Which biaxial strain in the (001) plane gives ZrHfTi2O8 (Pm) a density of 5.80 g/cm³, within 0.01 g/cm³? Calculations with PBE in VASP 6.6.1 settle this. We can run the calculations only at -1, 0, +1 and +2 %.

We begin with +2 %, which gives 5.71 g/cm³. The current value is too low. Physics tells us that stretching a crystal usually lowers its density. On that basis we pick 0 % next and get 5.80 g/cm³. The result falls within the tolerance, and we stop after two runs.